For AlN (wurtzite) I looked for the biaxial strain in the (0001) plane that gives a minimum direct gap of 4.4 eV, accepting a deviation of up to 0.1 eV. The calculations were done with LDA in Quantum ESPRESSO. Before these calculations, all structures had been relaxed with PBEsol. My runs are limited to -1.2, 0, +1.2 and +2.4 %.

The first run, at 0 %, gives 4.1 eV. The result lies below the target. To see which way the value moves, I made a second run at +1.2 %. It comes out at 3.9 eV.

The straight line through the last two results meets the target at about -1.8 %. At -1.2 %, the closest setting, the result is 4.4 eV. This value is acceptable, and I stopped the search.